At which pressure does the volume per atom of Al2GaN3 (P4/nmm) come to 8.343 Å³, within 0.030 Å³? We answer this with r2SCAN calculations in VASP 6.6.1. Only the settings 0, 5, 10 and 20 GPa are available for runs.

Run 1 at 5 GPa gives 8.479 Å³.

It is known that pressure lowers the volume per atom. With the value too high, the next setting is 10 GPa, and it gives 8.337 Å³.

The result meets the target of 8.343 Å³ within tolerance, and the search is complete.